## Finding the pressure that gives FeNiP2Br2 (Pm) a chosen lattice parameter b

Using PBEsol in VASP, we look for the pressure that brings the lattice parameter b of FeNiP2Br2 (Pm) to 3.3379 Å, within 0.0050 Å. The runs can only be made at the following settings: 0, 3, 6 and 9 GPa.

At 0 GPa, the first run gives a value of 3.3835 Å. We know that pressure usually shortens the lattice parameters. With the current value too high, this points to 3 GPa as the next setting, which gives 3.3547 Å.

The last two runs define a straight line, which crosses the target at about 4.7 GPa. At 6 GPa, the nearest available setting, the result is 3.3279 Å. No available setting meets the tolerance. The neighbouring settings 3 GPa and 6 GPa give results on either side of 3.3379 Å, and of these 6 GPa comes closest with 3.3279 Å. Interpolating linearly between them, the target would be reached at about 4.9 GPa.

Here is an overview of all the runs, given in the same order as they were made.

```
pressure (GPa)	b (Å)
0	3.3835
3	3.3547
6	3.3279
```